Let us find the biaxial strain in the (010) plane at which ZrHfTi2N4 (Pmmm) reaches a minimum optical phonon frequency of 109.4 cm⁻¹, to within 4.0 cm⁻¹. We try settings one at a time, calculating each with the unnamed code at the PBEsol level. Keep in mind that results can be obtained for -0.8, 0, +0.8 and +1.6 % only, so those are the settings we can check.

At +1.6 %, the first calculation gives 80.4 cm⁻¹.

We began at one end of the range and got a value below the target. The search can only continue in one direction now. Trying 0 % gives 119.1 cm⁻¹.

Since the target falls between the runs at 0 % and +1.6 %, the next setting is +0.8 %, in between. The result is 100.1 cm⁻¹.

No setting meets the target. The neighbouring settings 0 % and +0.8 % give results on either side of 109.4 cm⁻¹, yet both miss the tolerance. Of the two, +0.8 % comes closest with 100.1 cm⁻¹. Drawing a straight line between them, we would expect the target at about +0.41 %.